Calculations with VASP 6.6.1 at the r2SCAN level were used to find the pressure for which the Fermi velocity of TiAl3 (I4/mmm) lies within 0.01 ×10⁵ m/s of 5.09 ×10⁵ m/s. I could run the calculations only at the following settings: 0, 1.5, 3 and 6 GPa.

My first calculation was made at 0 GPa and gave 4.99 ×10⁵ m/s. At the extreme setting used first, the result came out too low. This left settings on one side only, and the following run, at 3 GPa, gave 5.04 ×10⁵ m/s. According to a linear estimate, the target lies at about 6.0 GPa. The run at 6 GPa, as close to this as the settings allow, gave 5.09 ×10⁵ m/s. Since this value lies within the tolerance, no further runs were needed, and the search took three runs in total.